We ask at which pressure the mean nearest-neighbour distance of ZnPbS2 (R-3m) reaches 2.63 Å, within 0.01 Å, and answer this with PBE calculations in Quantum ESPRESSO 7.5. Runs are available at 0, 2, 4 and 6 GPa and at no other settings.

A first run at 4 GPa returns 2.65 Å.

The value so far is too high. Since pressure usually brings the atoms closer together, the next run moved to 6 GPa, which gave 2.63 Å. That result lies within the tolerance, and no further runs were needed. The search took two runs in total.